Calculations with LDA in ABINIT are carried out at several values of the strain along [111] under uniaxial stress until the mean nearest-neighbour distance of Si (diamond) lies within 0.0006 Å of 2.3373 Å. Calculations are available at the following settings only: -0.75, 0, +0.75 and +1.5 %.

The initial run is made at 0 % and gives 2.3358 Å. The value so far is too low. Since stretching a crystal usually moves its atoms apart, the next setting is +0.75 %, which gives 2.3374 Å. This falls within the tolerance of the target, so the search ends. By interpolation between runs, the setting for exactly 2.3373 Å is roughly +0.703 %.